## Which share of P replaced by N gives AlP (zinc blende) the wanted density

Question: for which share of P replaced by N is the density of AlP (zinc blende) equal to 2.36 g/cm³, within 0.04 g/cm³? I settle it with calculations at the PBEsol level in Quantum ESPRESSO. Only the following settings can be computed: 0, 25, 50, 75 and 100 %.

At 100 % I obtain 3.24 g/cm³.

Starting from the extreme setting gave a value that is too high, so I move inward to 75 %. The result is 2.97 g/cm³.

From the last two points, a straight line gives roughly 19 %. The closest setting I can use is 25 %, and it gives 2.57 g/cm³.

That moved toward the target but fell short. I continue to 0 % and get 2.36 g/cm³.

That is close enough to the target of 2.36 g/cm³, and I stop.